This section searches 16 crystals that contain aluminium for one with a minimum direct gap of 1.431 eV, within 0.080 eV, calculating one candidate at a time with PBE+D3(BJ) in VASP. Known values of formation energy, from earlier calculations, are collected in the table below for all candidates.

```
candidate,structure,formation energy (eV/atom)
AlBiO3,cubic perovskite,-2.1402
Al2SeS,P-3m1,-0.7768
Ga3AlN4,Imm2,-0.4002
AlGaIn4Se3S3,Cm,-0.5555
AlIn2As3,P3m1,-0.2310
Al2InBN4,Amm2,-0.1163
Al6TeSe2S3,Cm,-0.6933
AlCuBr2Cl2,Cm,-1.0389
AlAs,wurtzite,-0.4112
AlGaSbAs,P3m1,-0.1976
AlGa4In3Te8,P3m1,-0.2767
AlB7P2N6,Cm,-0.5044
Al3SbAsP,P3m1,-0.2962
AlGaB2N4,P-6m2,-0.1714
AlSb2AsP2,Cm,0.0614
AlBiO3,P3m1,-1.7832
```

Guiding the choice is a trend seen in earlier results for crystals that contain aluminium: a higher formation energy mostly goes with a smaller minimum direct gap.

A first calculation, for AlB7P2N6, yields a minimum direct gap of 0.889 eV. Too low. Moving to a lower formation energy, the next choice is AlCuBr2Cl2 (-1.0389 eV/atom), which yields 1.592 eV. According to a straight line through the last two results, the target corresponds to a formation energy near -0.9165 eV/atom. Al2SeS, whose formation energy of -0.7768 eV/atom is closest among those left, yields 2.360 eV. The result for Al2SeS moved away from the target, against the rule of thumb, so the formation energy is not all that counts. The search continues. Since the result is too high, the next candidate has a higher formation energy. AlGaIn4Se3S3, with -0.5555 eV/atom, gives 1.419 eV. That is close enough to 1.431 eV, so the search stops after four runs.